**Screening crystals that contain indium for a target band gap**

The question is which of 11 crystals that contain indium reaches a band gap of 1.06 eV, within 0.10 eV. We answer it by calculating one candidate after the other with WC in FLEUR. Before these calculations, the structures were relaxed with a different method, PBE.

The table below lists the mean atomic mass of each candidate, which is already known.

| candidate | structure | mean atomic mass (u) |
|---|---|---|
| CsInPb2F6 | R3 | 77.61 |
| Ti2InC | P6_3/mmc | 55.64 |
| La2In3Sn2Pb | Pmmm | 133.36 |
| Lu2ScIn9 | P-3m1 | 119.02 |
| AlGaIn2O6 | P-6m2 | 42.23 |
| Lu2Ga3In3 | Pmm2 | 112.95 |
| ScAl2InO6 | P-3m1 | 30.97 |
| ScZnInC2 | P-4m2 | 49.84 |
| AlInBiP | Pmm2 | 95.44 |
| InSn | Cmme | 116.76 |
| InAgSi2O6 | I-42m | 37.49 |

We let earlier results for crystals that contain indium guide the choice. In those, a higher mean atomic mass mostly came with a smaller band gap.

The search opens with Ti2InC. Its band gap is 0.00 eV.

This is too low, so we turn to a crystal with a lower mean atomic mass: ScAl2InO6, whose mean atomic mass is 30.97 u. It gives 2.70 eV.

A straight line through the last two results puts the target at a mean atomic mass of about 45.95 u. Among the crystals left, AlGaIn2O6 comes nearest, with 42.23 u, and it gives 1.54 eV.

A linear estimate from the last two results points to a mean atomic mass of about 46.89 u. Of those left, ScZnInC2 is nearest at 49.84 u. It gives 0.17 eV.

With four runs completed, the search has found nothing, and it is worth seeing why it stops. The rule guiding the search, applied to the results so far, calls for a mean atomic mass between 42.23 u and 49.84 u when aiming at 1.06 eV. No untried candidate falls between those values. The closest we came was 1.54 eV, for AlGaIn2O6.